## Search among films with (010) faces for a given electron affinity

The 11 films with (010) faces considered here are calculated one at a time with PBEsol in Quantum ESPRESSO 7.5, until one gives an electron affinity of 1.287 eV within 0.100 eV. Values of the band gap from earlier calculations are given for each candidate in the table below.

| candidate | crystal structure | film | band gap (eV) |
|---|---|---|---|
| Al3GaIn2As3P3(010) | Cm | 12.1 Å | 1.06 |
| HfSnS4(010) | Pc | 12.6 Å | 0.70 |
| KClO3(010) | P2_1/m | 5.6 Å | 5.54 |
| AlGa3As2P2(010) | Cm | 9.8 Å | 0.77 |
| B4PN3(010) | Cm | 4.1 Å | 1.56 |
| GaIn2As2P(010) | Imm2 | 4.2 Å | 0.97 |
| YSc2InN4(010) | C2/m | 6.6 Å | 1.07 |
| GaIn4As4P(010) | Imm2 | 4.2 Å | 0.88 |
| Al3GaSb3P(010) | Cm | 8.5 Å | 0.74 |
| ZnSiS3(010) | Cc | 5.6 Å | 1.67 |
| Rb2K3Cl5(010) | C2/m | 8.0 Å | 4.23 |

In earlier results for films with (010) faces, those with a larger band gap have mostly shown a smaller electron affinity. The search makes use of this.

Starting with B4PN3(010), one obtains 4.588 eV.

The result exceeds the target. The next candidate is therefore KClO3(010), whose band gap is larger at 5.54 eV, and it yields 1.365 eV.

With the target of 1.287 eV met within the tolerance, the search ends here, after two runs, with this crystal.